The goal is the biaxial strain in the (001) plane that brings the in-plane stress of AlAs (zinc blende) to 1.47 GPa, within 0.20 GPa. We calculate with PBEsol in GPAW. The data set contains runs at -1.5, -0.75, +0.75 and +1.5 % only.

The search begins at +0.75 %, which gives 0.79 GPa. The current value is too low, and more stretching needs more tensile stress. The search therefore continues with +1.5 %, where it finds 1.53 GPa. This lies within the tolerance, so the search stops.